This section determines the biaxial strain in the (0001) plane at which ZnS (wurtzite) has a volume per atom of 19.15 Å³, to within 0.04 Å³, using PBEsol calculations in Quantum ESPRESSO. I could run the calculations only at the following settings: 0, +1, +2 and +3 %.

The first run, at +3 %, gave 19.97 Å³. The last result was too high, and because stretching a crystal usually gives it more volume, the following run used +2 %. It returned 19.70 Å³. According to a linear estimate, the target lies at about 0.0 %. The run at 0 %, as close to this as the settings allow, gave 19.17 Å³. This falls within the tolerance, and the search was complete.

The runs described above are listed below in the order in which I carried them out.

| strain (%) | volume per atom (Å³) |
|---|---|
| 3 | 19.97 |
| 2 | 19.70 |
| 0 | 19.17 |